Task: find the biaxial strain in the (001) plane at which the mean nearest-neighbour distance of InSb (I-4m2) reached 2.999 Å, within 0.003 Å. Calculations were run with PBE+D3(BJ) in VASP. Only the settings -0.8, 0, +0.8 and +1.6 % were available for runs.

Run 1 was made at 0 % and gave 3.022 Å.

So far the result was too high. It is known that stretching a crystal usually moves its atoms apart. On that basis -0.8 % was chosen next. It gave 3.000 Å. At -0.8 % the value was 3.000 Å, close enough to 2.999 Å. The search ended after two runs.